## CaTiCo10 (P6/mmm): biaxial strain in the (0001) plane needed for a given volume per atom

For CaTiCo10 (P6/mmm), the question is which biaxial strain in the (0001) plane gives a volume per atom of 12.32 Å³ within 0.04 Å³. Each run is a PET-OMat-S calculation in UPET. Calculations are available only at -4.5, -3, -1.5 and 0 %.

A first calculation at 0 % yields 13.12 Å³. The current result is too high, and stretching a crystal usually gives it more volume. The search therefore moves to -3 %. This gives 12.59 Å³. The last two results, joined by a straight line, point to about -4.5 %. At -4.5 %, the nearest setting, the result is 12.31 Å³. The result meets the target of 12.32 Å³ within the tolerance. The search is complete.

Below is a list of all runs, in the order in which they were made.

| strain (%) | volume per atom (Å³) |
|---|---|
| 0 | 13.12 |
| -3 | 12.59 |
| -4.5 | 12.31 |